# The bulk modulus of crystals that contain sulfur and the search for a target value

The question is which of 15 crystals that contain sulfur has a bulk modulus within 1.0 GPa of 56.4 GPa. Calculations with PBE+D3(BJ) in GPAW are made for one candidate after another. Earlier calculations give the volume per atom of every candidate. These values are collected in the table below.

| candidate | structure | volume per atom (Å³) |
|---|---|---|
| Ga2SeS | P3m1 | 23.23 |
| HfSnSe3S | P3m1 | 24.12 |
| Hf2SeS3 | P3m1 | 22.21 |
| Ga3InS4 | P3m1 | 22.70 |
| Zr2SeS3 | P3m1 | 22.30 |
| GaInS2 | P-6m2 | 23.88 |
| HfSnS4 | P-3m1 | 22.05 |
| MoSeS | R3m | 18.27 |
| GeS2 | P4_2/nmc | 21.98 |
| GeS2 | I-42d | 23.00 |
| TiS2 | Fd-3m | 18.46 |
| WMo3S8 | P-6m2 | 17.29 |
| GaIn5Se5S | P3m1 | 27.73 |
| PtSeS | P-3m1 | 18.46 |
| TiS2 | Pa-3 | 17.44 |

Within crystals that contain sulfur, earlier results show a trend. Those whose volume per atom is larger mostly have a bulk modulus that is lower. This trend guides which candidate is taken next.

Beginning with GeS2 (I-42d), the calculated bulk modulus is 25.0 GPa. Being below the target, this calls for a candidate with a smaller volume per atom. TiS2 (Fd-3m), at 18.46 Å³, gives 55.9 GPa. This value is within the tolerance. The search thus ends after two runs with this crystal.